# Setting the band gap of Si9C (I-4) by adjusting the shear strain between [100] and [001]

Here the goal is a band gap of 0.589 eV for Si9C (I-4), within 0.020 eV, and the setting to vary is shear strain between [100] and [001]. All runs use PBEsol in VASP 6.6.1. The available runs are at 0, +1.5, +3 and +4.5 %, and computing at any other setting was not possible.

I began at 0 % and got 0.648 eV. With the first run at the end of the range already too high, the search could only move one way. Running +1.5 % gave 0.582 eV.

Close enough: the result is within tolerance, and two runs were needed in total. Exactly 0.589 eV would fall at about +1.34 %, interpolated between the runs.